For Si4GeSnO12 (C2), we want a lattice parameter c of 11.00 Å (within 0.02 Å) and ask which pressure gives it. Calculations with PBEsol in VASP 6.6.1 were used to find out. Only the settings 0, 2, 4 and 8 GPa were possible for the runs.

The first run, at 0 GPa, gives 11.23 Å.
Our current value is too high. From physics we expect that pressure usually shortens the lattice parameters. Following that, we chose 2 GPa, and it gave 11.10 Å.
A linear estimate based on the last two runs gives about 3.5 GPa. We ran 4 GPa, as close to that as possible, and obtained 11.00 Å.
That lies within the tolerance of the target, so no more runs are needed.